## Finding the biaxial strain in the (0001) plane that gives ZnCdSeS (P3m1) a chosen band gap

The aim is to find the biaxial strain in the (0001) plane at which ZnCdSeS (P3m1) has a band gap of 0.650 eV, within 0.005 eV. The runs use PBEsol in SIESTA 5.4.2. The possible settings are -2.25, -1.5, -0.75 and 0 %. Values between them were not calculated.

A first calculation at 0 % yields 0.716 eV.

A result that is too high at an extreme setting leaves settings on one side only. The search therefore continued with -0.75 %. This run gave 0.686 eV.

The last two runs define a straight line. It meets the target at about -1.65 %. The next run is at -1.5 %, the nearest setting. The result is 0.649 eV.

The result lies within the tolerance. No further runs were needed.